For InAsS4 (single layer), we look for the biaxial strain in its plane giving a work function of 6.35 eV, accepting results within 0.01 eV. The calculations use PBE in VASP. The permitted settings are fixed at 0, +1, +2 and +4 %, and no other values can be requested.

The search begins with a run at 0 %. The result is 6.13 eV. With the first run at the limit of the range giving too low a value, the remaining settings all lie on one side of it. Of these, +2 % is taken next. The result is 6.25 eV. A straight line through the last two runs reaches the target at about +3.7 %. The nearest available setting is +4 %, which gives 6.35 eV. This lies within the tolerance, so the search ends.

The table below lists every run described above, in the order in which it was carried out.

```
strain (%),work function (eV)
0,6.13
2,6.25
4,6.35
```